The question addressed here is at which biaxial strain in the (001) plane the Drude plasma energy of ZrRu (CsCl type) equals 4.92 eV to within 0.03 eV. Calculations with PBEsol in VASP 6.6.1 are used to answer it. The available runs are restricted to the settings -3, -1.5, 0, +1.5 and +3 %.

The first run, at -1.5 %, gives 5.10 eV.

The result lies above the target. To establish the direction, a second calculation is carried out at -3 %, which yields 5.36 eV.

Drawing a straight line through the two most recent results gives about -0.5 % for the target. The run at 0 %, the nearest available setting, gives 4.92 eV.

With this result the target of 4.92 eV is met within the tolerance, and the search ends.